At what strain along [0001] under uniaxial stress does the minimum direct gap of SnC (P6_3mc) come to 0.618 eV? A result within 0.010 eV is accepted, and each run is made with LDA in VASP 6.6.1. All structures used here had been relaxed beforehand, with PBE. Calculations can be carried out at the following settings only: -1.2, 0, +1.2 and +2.4 %.

The first run, at 0 %, gives 0.715 eV. A value above the target is obtained, and a second point is needed to see the trend. At +2.4 %, the result is 0.516 eV. From a linear estimate based on the last two results, the target should be reached near +1.2 %. The run is therefore made at +1.2 %, the closest setting available, and 0.621 eV is obtained. The target of 0.618 eV is thus met within the tolerance, and the search is complete after three runs.